This search looks for the biaxial strain in the (001) plane that brings the density of WMoO6 (P4mm) to 5.66 g/cm³, with a tolerance of 0.01 g/cm³, using PBEsol calculations run in VASP 6.6.1. We were able to run the calculations at -2, -1, 0, +1 and +2 %, and at no other settings.

The first run, at +2 %, gives 5.46 g/cm³.

Because stretching a crystal usually lowers its density, a result that is too low tells us which side of the range to try next. We therefore choose 0 % and obtain 5.60 g/cm³.

From a straight line through the latest two values, the target falls at roughly -0.9 %. Running the nearest setting, -1 %, gives 5.65 g/cm³.

This is within the tolerance of the target, so the search ends here.